For Si4Sn (Cm), which biaxial strain in the (010) plane brings the density to 3.27 g/cm³, within 0.01 g/cm³? Each trial is a GFN1-xTB calculation in tblite 0.8.0. The available settings are -1, -0.5, 0, +0.5 and +1 %. There are no runs at any other setting.

First run, at 0 %: 3.25 g/cm³. Current value: too low. The physics says that stretching a crystal usually lowers its density, so the next setting is -0.5 %, and it yields 3.27 g/cm³. This lies within the tolerance of the target, and the search is done.